For Ga3AlAs4 (Amm2), the shear strain between [100] and [010] is sought at which the band gap equals 0.50 eV within a tolerance of 0.01 eV. The band gap is calculated with PBEsol using GPAW 26.7.0. Calculations are available only at 0, +2.25, +4.5 and +6.75 %.

Initially, a run is made at 0 %. It returns 0.63 eV.

A value that is too high at the very edge of the range leaves only one direction open. Accordingly, +4.5 % is tried next, with a result of 0.50 eV.

With this result inside the tolerance, the search is complete after two runs.